## Biaxial strain in the (001) plane as a means of setting the volume per atom of PtMo3 (Pm-3n)

For PtMo3 (Pm-3n), we seek the biaxial strain in the (001) plane that yields a volume per atom of 16.10 Å³ to within 0.03 Å³, by means of MACE-MPA-0 calculations in MACE. The settings considered here are limited to -2, -1, 0, +1 and +2 %.

At 0 %, the first run returns 15.74 Å³. The present value is too low. Because stretching a crystal usually gives it more volume, the appropriate next setting is +1 %, and this yields 15.91 Å³. The last two runs, joined by a straight line, indicate a setting of about +2.1 %. The nearest available choice is +2 %, returning 16.10 Å³. The result agrees with 16.10 Å³ to within the tolerance, so the search ends here, after three runs in total.

For reference, the complete set of runs is given below in order of execution.

```
strain (%)  volume per atom (Å³)
0                          15.74
1                          15.91
2                          16.10
```